### Selecting a crystal by Fermi velocity from a set of crystals of the NiAs type

Consider 14 crystals of the NiAs type. Using LDA in SIESTA, we calculate the Fermi velocity candidate by candidate until one reaches 9.2 ×10⁵ m/s within 0.2 ×10⁵ m/s. The volume per atom of every candidate is already known from earlier calculations, and the values are collected in the following table.

```json
[
  {"candidate": "PtGe", "volume per atom (Å³)": 16.787},
  {"candidate": "TaS", "volume per atom (Å³)": 14.708},
  {"candidate": "SnS", "volume per atom (Å³)": 23.448},
  {"candidate": "VS", "volume per atom (Å³)": 12.593},
  {"candidate": "NiTe", "volume per atom (Å³)": 17.539},
  {"candidate": "GaTe", "volume per atom (Å³)": 24.707},
  {"candidate": "NbS", "volume per atom (Å³)": 14.977},
  {"candidate": "SiGe", "volume per atom (Å³)": 17.535},
  {"candidate": "FeSe", "volume per atom (Å³)": 14.581},
  {"candidate": "PdSb", "volume per atom (Å³)": 20.031},
  {"candidate": "CrP", "volume per atom (Å³)": 11.717},
  {"candidate": "IrAs", "volume per atom (Å³)": 16.190},
  {"candidate": "PtBi", "volume per atom (Å³)": 22.443},
  {"candidate": "CoAs", "volume per atom (Å³)": 13.079}
]
```

Earlier results for crystals of the NiAs type show that those with a larger volume per atom mostly have a higher Fermi velocity, and we use this to guide the choice among the candidates.

The search opens with IrAs, whose Fermi velocity is 6.8 ×10⁵ m/s. That falls short, so we pick a candidate with a larger volume per atom, namely PdSb (20.031 Å³), which yields 8.3 ×10⁵ m/s. If the last two results are joined by a straight line, the target falls at a volume per atom of about 22.336 Å³. The remaining candidate closest to this is PtBi, with 22.443 Å³, and we find 9.1 ×10⁵ m/s. With this result the search ends, since the crystal matches the target of 9.2 ×10⁵ m/s.